One candidate at a time, PBEsol0 runs in VASP look for a crystal among 10 crystals of three elements with a minimum direct gap of 4.1 eV, within 0.2 eV. The geometries used here were relaxed with PBE beforehand.

Known mean atomic mass of the candidates:

| candidate | mean atomic mass (u) |
|---|---|
| Cd4HgS5 (I-4m2) | 81 |
| CsCu2I3 (Cmcm) | 107 |
| ScAl7N8 (Pm) | 22 |
| ZrHfO4 (P2_1/m) | 56 |
| Al7InN8 (Pm) | 26 |
| TiPb3F10 (Pmmm) | 61 |
| BaSnO3 (cubic perovskite) | 61 |
| LiInO2 (P-6m2) | 38 |
| Si2GeO6 (C2) | 25 |
| Lu2Si2O7 (C2/m) | 47 |

Since a higher mean atomic mass has mostly meant a smaller minimum direct gap for crystals of three elements in earlier results, the next candidate is picked by its mean atomic mass.

1. Si2GeO6 comes first. Its minimum direct gap is 7.4 eV.
2. The result is too high. Next comes Cd4HgS5, whose mean atomic mass is higher (81 u). It gives 2.0 eV.
3. To go up, the next choice is Lu2Si2O7, whose mean atomic mass of 47 u is lower. It gives 7.0 eV.
4. To come down, the next choice is TiPb3F10, whose mean atomic mass of 61 u is higher. It gives 4.0 eV.

That matches the target of 4.1 eV, so this is the crystal sought, found after four runs.